Search over biaxial strain in the (001) plane for a target basal-plane product of resistivity and mean free path in WSi2 (I4/mmm)

The search described below seeks the biaxial strain in the (001) plane at which WSi2 (I4/mmm) has a basal-plane product of resistivity and mean free path of 47.26 ×10⁻¹⁶ Ω m², within 0.40 ×10⁻¹⁶ Ω m², with every run done with PBEsol in GPAW 26.7.0. Runs are available at -2.25, -1.5, -0.75 and 0 % and at no other settings, which means the setting in question can only be one of these.

The search begins at 0 %, where the result is 52.59 ×10⁻¹⁶ Ω m². The first run sat at one end of the available settings, and its value came out too high. That left settings on one side only, so the search moved to -1.5 %, which gave 47.10 ×10⁻¹⁶ Ω m². The result is within the tolerance of the target, which concludes the search.